The task is to find, among 9 crystals of space group R-3m, one with a density of 2.05 g/cm³ ± 0.30 g/cm³. The candidates are calculated one after another with r2SCAN in the unnamed code.

The mean atomic mass of each candidate is known beforehand. The values are:

| candidate | mean atomic mass (u) |
|---|---|
| RbKF2 | 40.64 |
| Be | 9.01 |
| Sb2H | 81.51 |
| Cu | 63.55 |
| BN | 12.41 |
| AuSi | 112.53 |
| SbS | 76.91 |
| Ge2TeS | 76.23 |
| Rb2ClF | 56.35 |

The choice is guided by a trend seen in earlier results for crystals of space group R-3m: where the mean atomic mass is higher, the density is mostly higher. For SbS, chosen first, the result is 5.60 g/cm³. Since the value exceeds the target, we turn to a crystal with a lower mean atomic mass, RbKF2 (40.64 u). Its result is 3.29 g/cm³. Linear estimate from the last two results: the target should lie at a mean atomic mass near 21.17 u. The closest remaining candidate is BN, with 12.41 u. Its result is 2.18 g/cm³. Since this value is within the tolerance of the target, the crystal is the one sought, found after three runs.